Target: a mean nearest-neighbour distance of 1.916 Å for Si3SnC4 (P-43m), within 0.002 Å. To get there, the strain along [111] under uniaxial stress is changed and each run is calculated in CP2K with PBE+D3. Calculations are limited to -3.6, -2.4, -1.2 and 0 %.

Starting at 0 %, the calculation gives 1.945 Å.

Current value too high. As stretching a crystal usually moves its atoms apart, −2.4 % is the setting to try now. It gives 1.917 Å. Close enough to 1.916 Å. Stopped after two runs.